# Finding the strain along [001] under uniaxial stress that gives ThGa4Co (Cmcm) the wanted mean nearest-neighbour distance

At which strain along [001] under uniaxial stress does the mean nearest-neighbour distance of ThGa4Co (Cmcm) reach 2.539 Å, within 0.001 Å? We answer this with calculations using r2SCAN in the unnamed plane-wave code. Only the settings -4.5, -3, -1.5 and 0 % can be used for the runs, so we have to pick from this list.

For a start, we try 0 %, which gives 2.554 Å. So far the value is too high. Here some physics helps: stretching a crystal usually moves its atoms apart. Following that, we try -1.5 % and get 2.546 Å. The linear estimate from the last two runs is about -2.8 %. The closest setting we can use is -3 %, which gives 2.539 Å. This falls within the tolerance, so the search is finished.